Isotropic strain as a control on the band gap of CuI (zinc blende)

I sought the isotropic strain at which the band gap of CuI (zinc blende) comes to 1.41 eV with a tolerance of 0.02 eV, running PBEsol calculations in the unnamed code at several settings. The available data are limited to the settings -3, -2.5, -2, -1.5, -1, -0.5, 0, +0.5, +1, +1.5, +2, +2.5 and +3 %.

A first calculation at 0 % yields 1.17 eV. The result falls short of the target. To learn which way to proceed, I ran a second calculation at -1.5 %, with the result 1.31 eV. A linear estimate from the last two results places the target near -2.57 %. I therefore ran at -2.5 %, the closest setting available, which gives 1.40 eV. This meets the target of 1.41 eV within the tolerance, which concludes the search.